Among 8 crystals of space group P2 that contain phosphorus, a crystal with a formation energy of 0.210 eV/atom, within 0.010 eV/atom, was sought. Candidates were calculated one after another using PBEsol in VASP 6.6.1.

Earlier calculations had already given mean nearest-neighbour distance for every candidate. These values are listed below.

\begin{tabular}{lr}
\hline
candidate & mean nearest-neighbour distance (Å) \\
\hline
Zn2PBr & 2.34 \\
AlGa2InP2N2 & 2.10 \\
MnCoAs2P2 & 2.27 \\
Zn6AsP2Br3 & 2.36 \\
TaAl2PO8 & 1.78 \\
Pb3SbP & 2.92 \\
Al8As5P3 & 2.41 \\
In8As5P3 & 2.58 \\
\hline
\end{tabular}

For crystals of space group P2 that contain phosphorus, earlier results indicated that formation energy mostly rose with mean nearest-neighbour distance, with a larger mean nearest-neighbour distance giving a higher formation energy. Candidates were chosen accordingly.

AlGa2InP2N2 was calculated first and gave −0.303 eV/atom. Since the last result fell short of the target, Zn2PBr was tried next, as its mean nearest-neighbour distance of 2.34 Å was larger. It gave −0.381 eV/atom. Against the rule of thumb, the value for Zn2PBr lay further from the target, so mean nearest-neighbour distance was not all that counted. More candidates followed. Being too low, the value called for a crystal with a larger mean nearest-neighbour distance. In8As5P3, at 2.58 Å, was chosen and gave −0.195 eV/atom. Being too low, the value called for a crystal with a larger mean nearest-neighbour distance. Pb3SbP, at 2.92 Å, was chosen and gave 0.206 eV/atom. With a result within the tolerance around the target of 0.210 eV/atom, this crystal was taken as the match after four runs.